We seek, among 15 crystals that contain rubidium, one whose mean nearest-neighbour distance is 3.047 Å within 0.030 Å, calculating the mean nearest-neighbour distance of one candidate at a time with PET-OMat-S in UPET. Already available for all candidates is the mean atomic mass:

```
candidate	structure	mean atomic mass (u)
RbMnTe2	I-4m2	98.90
Rb4MoSe4	P-43m	83.75
Cs3RbCl4	Cmmm	78.25
Rb2PtI6	Fm-3m	125.27
Rb2S	antifluorite	67.67
CsRbSn2Cl6	P4/mmm	66.85
Rb4PdPtF12	R-3m	48.41
RbNaNbSe2	P3m1	71.86
RbKBa6	P-6m2	118.57
Rb2MnS2	Ibam	58.00
Rb2InAgCl6	Fm-3m	60.63
RbKHo2S4	C2/m	72.83
Rb2AgBiBr6	Fm-3m	96.72
Rb6AsP	P-6m2	77.34
Rb4CuAsBr3	P-6m2	80.01
```

The choice is guided by earlier results for crystals that contain rubidium, in which those with a higher mean atomic mass mostly also have a larger mean nearest-neighbour distance. Starting with Rb6AsP, the mean nearest-neighbour distance comes out as 3.532 Å. Above the target, so the choice moves to a lower mean atomic mass. Rb2MnS2 (58.00 u) gives 2.821 Å. The linear estimate for the mean atomic mass is about 64.15 u, and of the remaining candidates CsRbSn2Cl6 comes nearest, with 66.85 u. It gives 3.033 Å. This meets the target of 3.047 Å, so the search ends with this crystal.